To find out which biaxial strain in the (0001) plane brought the mean nearest-neighbour distance of Ga2InBi2Sb (P3m1) to 2.716 Å (within 0.001 Å), I did a series of calculations in UPET with PET-OMAD-S. Only the settings -0.75, 0, +0.75 and +1.5 % were available for runs, so I could not check anything in between.

At 0 %, the first result was 2.722 Å.

The result so far was too high, and stretching a crystal usually moves its atoms apart. That pointed to -0.75 % as the next setting, which gave 2.716 Å. The result was within the tolerance, which ended the search after two runs.